Among 9 crystals that contain titanium, we look for one with a longitudinal speed of sound of 6.60 km/s within 0.10 km/s, calculating the longitudinal speed of sound with rigid-ion Morse in LAMMPS 22 Jul 2025 for one candidate at a time. The table below collects the volume per atom of every candidate from earlier calculations.

```
candidate          structure  volume per atom (Å³)
Zr2TiSiO8               C2/m                11.052
Ba3Ti2SnO9              Cmmm                13.220
Ti2Sn3O10            P-42_1m                11.374
Sr3ZrTi2O9            P4/mmm                12.938
Sr2ZrTiO6             P4/mcc                13.149
TiSiO4                Pmc2_1                19.026
TiSiGe2O8               Cmmm                 9.395
TiMnNiO4                Imma                11.143
MgTiO3      cubic perovskite                11.068
```

Earlier results establish a rule that holds for crystals that contain titanium: as the volume per atom rises, the longitudinal speed of sound mostly falls. This rule steers the search.

The search starts at Sr2ZrTiO6, whose longitudinal speed of sound is 7.46 km/s. We continue with Ba3Ti2SnO9, whose volume per atom is larger at 13.220 Å³, because the last result is too high. This yields 6.57 km/s. The result for Ba3Ti2SnO9, 6.57 km/s, satisfies the target of 6.60 km/s, so the search stops after two runs.